To establish the strain along the line at right angles to a shortest lattice vector under uniaxial stress that gives InSe (single layer) a mean nearest-neighbour distance of 2.6385 Å, within 0.0005 Å, a series of PBEsol calculations is run in GPAW. Calculations are available only at -1.6, -0.8, 0, +0.8 and +1.6 %.

Initially, a run is made at 0 %. It returns 2.6373 Å. The value obtained so far is too low. Since stretching a crystal usually moves its atoms apart, the next setting is +1.6 %, which gives 2.6401 Å. On a linear estimate from the last two points, the target would be met at about +0.69 %. A run at +0.8 %, the nearest setting available, gives 2.6386 Å. The result meets the target of 2.6385 Å within the tolerance, so the search stops after three runs.